## Finding the biaxial strain in the (001) plane at which In5As4P (Cm) reaches a target volume per atom

The question is at which biaxial strain in the (001) plane the volume per atom of In5As4P (Cm) reaches 28.49 Å³, within 0.07 Å³. This can be answered with calculations using PET-OMat-S in UPET. The set of settings is fixed at -4.5, -3, -1.5 and 0 %, and runs outside that set are not possible.

I started at -4.5 %, which gives 27.51 Å³. So far the result is too low, and because stretching a crystal usually gives it more volume, the search moves to -1.5 %. That run gives 28.49 Å³. This result is close enough to 28.49 Å³, and the search ends after two runs.